Sought: the biaxial strain in the (0001) plane at which MgSnO3 (R-3) has a mean nearest-neighbour distance of 2.0424 Å, within 0.0007 Å. Calculated with SevenNet-0+D3(BJ) in SevenNet 0.13.0. The available settings are limited to -1.5, -1, -0.5 and 0 %.

The first run, at 0 %, gives 2.0518 Å. The value so far is too high. Since stretching a crystal usually moves its atoms apart, the next run uses -0.5 %, which gives 2.0472 Å. A straight line through the last two runs reaches the target at about -1.02 %. The nearest available setting, -1 %, gives 2.0427 Å. That is close enough to the target, so the search stops here.